# Determination of the biaxial strain in the (001) plane required for a given density of Sn (diamond)

We determine the biaxial strain in the (001) plane for which the density of Sn (diamond) comes to 5.73 g/cm³, within 0.02 g/cm³, by a sequence of calculations with PBEsol in the unnamed plane-wave code. At settings other than -3, -1.5, 0, +1.5 and +3 %, no runs could be done.

The first run, at 0 %, gives 5.64 g/cm³. It is known that stretching a crystal usually lowers its density. With the current value too low, the search therefore moves to -3 %, where the result is 5.81 g/cm³. A straight line through the last two runs reaches the target at about -1.6 %. The nearest available setting is -1.5 %, which gives 5.72 g/cm³. This result is close enough to the target of 5.73 g/cm³, so the search stops here, after three runs in total.

All runs of this section are collected in the following table in chronological order.

| strain (%) | density (g/cm³) |
|---|---|
| 0 | 5.64 |
| -3 | 5.81 |
| -1.5 | 5.72 |